### Reaching a wanted density in HfPtS4 (P2/m): a scan of the biaxial strain in the (100) plane

Calculations with vdW-DF-C09 in SIESTA 5.4.2 are used to find the biaxial strain in the (100) plane at which HfPtS4 (P2/m) has a density of 7.153 g/cm³, to within 0.010 g/cm³. The choice is limited to -1, 0, +1 and +2 %, because runs were possible only at these settings.

We start at 0 %, which gives 7.072 g/cm³. Up to this point the value was too low. It is known that stretching a crystal usually lowers its density, so the search moved to -1 % and obtained 7.156 g/cm³. This meets the target within the tolerance, which ended the search.